This section describes a search for the biaxial strain in the (001) plane at which the calculated volume per atom of TaNb3O8 (Cmmm) equals 12.206 Å³ within 0.020 Å³. All runs used SevenNet-l3i5 as implemented in SevenNet. Runs are available at -1, 0, +1 and +2 % and at no other settings.

We began at +2 %, which yields 12.433 Å³. Given that stretching a crystal usually gives it more volume, and that the value found so far is too high, the search continues at 0 %. The result there is 12.251 Å³.

The last step went in the right direction but not far enough, so the next run was made further on, at -1 %. It gives 12.166 Å³. The search ends without a setting inside the tolerance. The results for -1 % and 0 %, which are neighbours in the list of available settings, bracket the target of 12.206 Å³. The nearer result is that for -1 %, namely 12.166 Å³, and a straight line between the two would meet the target at about -0.5 %.